The question is at which biaxial strain in the (001) plane the volume per atom of GaAlN2 (P4/mmm) comes to 8.64 Å³, within 0.02 Å³. It was answered by calculations with PBEsol using Quantum ESPRESSO. No settings other than -2.4, -1.2, 0, +1.2 and +2.4 % can be used in the calculations.

A first run was made at 0 % and gave 8.87 Å³.

The result up to this point was too high. This, together with the fact that stretching a crystal usually gives it more volume, led to -2.4 % being calculated next, and 8.63 Å³ was obtained. This result is within the tolerance, so the search was concluded.